### Finding the biaxial strain in the (0001) plane that gives Cd5Te2SeS2 (R3m) a chosen mean nearest-neighbour distance

This search uses Stillinger-Weber in LAMMPS to find the biaxial strain in the (0001) plane at which Cd5Te2SeS2 (R3m) reaches a mean nearest-neighbour distance of 2.599 Å within 0.001 Å. The calculations can only be run at the following settings: -2, -1, 0, +1 and +2 %.

At +1 %, the starting point, the calculation yields 2.619 Å. The result so far is too high. Since stretching a crystal usually moves its atoms apart, the next setting should lie on the side that corrects this, so we ran 0 %, which gave 2.613 Å. A linear estimate from the last two runs puts the target at roughly -2.3 %. The nearest setting available is -2 %, and the run there yields 2.599 Å. This meets the target within the tolerance, and the search stops here. All together, three runs were made.